The aim was to find the share of Si replaced by Ge at which SiO2 (Fd-3m) attained a density of 2.08 g/cm³ within 0.05 g/cm³. Calculations were performed with SevenNet-0 in SevenNet. Only the settings 0, 25, 50, 75 and 100 % were available for the calculations.

The starting point was 75 %, with a result of 2.57 g/cm³.

As the value lay above the target and its dependence on the setting was not yet known, a second point at 25 % was calculated. It gave 2.17 g/cm³.

The previous step moved toward the target without reaching it. A run further along, at 0 %, yielded 1.92 g/cm³.

The results for 0 % and 25 %, adjacent among the available settings, enclosed the target of 2.08 g/cm³, but both missed the tolerance. With 2.17 g/cm³, 25 % was the closer of the two. A linear estimate between them located the target near 16 %.